This search looked for the biaxial strain in the (001) plane that gave Si2Ge4SnPb (I-4) a mean nearest-neighbour distance of 2.511 Å, within 0.002 Å. The mean nearest-neighbour distance was calculated with PBE, using GPAW. The only settings at which runs could be carried out were -2, -1, 0, +1 and +2 %.

The first run, at -2 %, gave 2.492 Å. At this point the value was too low. From physics, stretching a crystal usually moves its atoms apart. Following this, 0 % was run next and gave 2.510 Å. As this was close enough to 2.511 Å, the search was finished.